**On the biaxial strain in the (0001) plane required for a given mean nearest-neighbour distance of TiCd2GeO6 (R3)**

The question considered here is which biaxial strain in the (0001) plane gives TiCd2GeO6 (R3) a mean nearest-neighbour distance of 1.9862 Å, to within 0.0020 Å. It is answered with PBE calculations carried out in VASP. The set of settings at which calculations were possible is limited to -2, -1, 0, +1 and +2 %.

Calculated at −1 %, the value is 1.9692 Å.

At this stage the result is too low. It is known that stretching a crystal usually moves its atoms apart, and the search therefore moves to 0 %. This setting gives 1.9774 Å.

The last two results, joined by a straight line, indicate a setting of about +1.1 %. The next run uses the closest available value, +1 %, and gives 1.9858 Å.

With 1.9858 Å at +1 %, the target of 1.9862 Å is reached within the tolerance after three runs in total.